Which biaxial strain in the (111) plane gives Ge7C (P-43m) a mean nearest-neighbour distance of 2.218 Å, within 0.002 Å? We find out by calculation with PBEsol in GPAW. Only the settings -1.6, -0.8, 0, +0.8 and +1.6 % are open to us.

First run: at +0.8 %, the result is 2.234 Å. So far the value is too high. We know that stretching a crystal usually moves its atoms apart. The search therefore moves to −0.8 %. The result is 2.218 Å. The target was 2.218 Å. This result lies within the tolerance, so we stop after two runs.